# Finding a crystal with a chosen defect formation energy among point defects in crystals that contain nitrogen

We have 9 point defects in crystals that contain nitrogen. We want one with a defect formation energy of 6.32 eV, give or take 0.20 eV. Each candidate is calculated in turn with PET-OMat-S in UPET.

Earlier calculations give the outward shift of the neighbours of each candidate. The table lists these values.

| candidate | crystal structure | defect | mean outward shift of neighbours (Å) |
|---|---|---|---|
| CrMoN2 | Pmm2 | Cr-on-Mo antisite, cell of 32 atoms | -0.04 |
| TaMoN | P4/nmm | N vacancy, cell of 23 atoms | -0.03 |
| TiMoCN | P3m1 | C-on-N antisite (next to 6 Mo), cell of 32 atoms | -0.04 |
| TiMo3N4 | P6_3/mmc | Mo-on-Ti antisite, cell of 32 atoms | 0.02 |
| AlIn2PN2 | Cm | Al vacancy (next to 1 N), cell of 35 atoms | 0.09 |
| WMo3N4 | P-6m2 | Mo vacancy (site 2 of 2), cell of 31 atoms | 0.01 |
| Ti2Mo2CN | I-4m2 | N vacancy, cell of 29 atoms | 0.00 |
| NbMo3CN3 | P3m1 | N vacancy (site 1 of 3), cell of 31 atoms | 0.02 |
| LaIn2N3 | P-3m1 | La vacancy, cell of 23 atoms | 0.13 |

We know something from earlier results. In point defects in crystals that contain nitrogen, the defect formation energy is mostly higher when the outward shift of the neighbours is larger. The search uses this.

First candidate: the Al vacancy in AlIn2PN2, with a defect formation energy of 5.22 eV. Too low. The next choice is the La vacancy in LaIn2N3, whose outward shift of the neighbours is larger, at 0.13 Å. Its result is 6.38 eV. This crystal is the one sought. The search took two runs.